Question: which of 11 point defects in crystals that contain tin has a maximum gap near the Fermi level of 2.3 eV, within 0.1 eV? The maximum gap near the Fermi level is calculated one candidate at a time with r2SCAN in VASP 6.6.1.

From earlier calculations, the change in volume per atom of each candidate is known:

```
candidate   crystal structure                      defect  change in volume (%)
KSn2Cl5                I4/mcm  Cs-doped, cell of 32 atoms                 3.182
Cu2ZnSnS4                 I-4  Be-doped, cell of 32 atoms                -1.859
SiGeSn2O8                Cmmm  Ga-doped, cell of 48 atoms                 0.637
WSnO5                      Pm  Ta-doped, cell of 28 atoms                 0.625
Si5SnN8                    Pm  In-doped, cell of 28 atoms                 4.998
Li2WSnO6                   R3  Hg-doped, cell of 40 atoms                 3.863
CdSnO3                    R32  Ag-doped, cell of 30 atoms                -0.116
ZrHfSn2S8                C2/m  Se-doped, cell of 24 atoms                 0.809
Si2GeSnO8                Cmm2                     6.25% H                 1.671
Sn2SeO3                  R-3m  As-doped, cell of 24 atoms                 1.078
MgZnSn4O10               Amm2                       10% N                 1.240
```

Earlier results for point defects in crystals that contain tin show that those with a larger change in volume per atom mostly have a larger maximum gap near the Fermi level. This guides the choice of the next candidate. Starting with Ag-doped CdSnO3: 0.2 eV. Too low, so a crystal with a larger change in volume per atom is next: Hg-doped Li2WSnO6 (change in volume per atom 3.863 %). It gives 3.0 eV. A linear estimate puts the target at a change in volume per atom of about 2.868 %. Cs-doped KSn2Cl5 comes nearest with 3.182 % and yields 3.2 eV. The rule of thumb fails for Cs-doped KSn2Cl5: its result moved away from the target. So change in volume per atom is not the only factor. The search goes on. To bring the value down, MgZnSn4O10 with 10% N is chosen for its smaller change in volume per atom (1.240 %). Result: 1.1 eV. Linear estimate: target near change in volume per atom 2.350 %. Si2GeSnO8 with 6.25% H, at 1.671 %, is closest among those left and gives 2.3 eV. This crystal is the one that was looked for, and the search ends.